# Finding the biaxial strain in the (0001) plane at which HfTi4Se10 (P-3m1) reaches a target volume per atom

The task is to tune the biaxial strain in the (0001) plane for HfTi4Se10 (P-3m1) until its volume per atom is 20.1 Å³, give or take 0.1 Å³. Each run is a PBE+D3(BJ) calculation in GPAW 26.7.0. Only -3.6, -2.4, -1.2 and 0 % can be used as settings.

The search begins at -2.4 %, where the value is 20.4 Å³. The current result is too high. We know that stretching a crystal usually gives it more volume. So we move to -3.6 %. The result there is 20.1 Å³. The target of 20.1 Å³ is met at -3.6 %, with 20.1 Å³.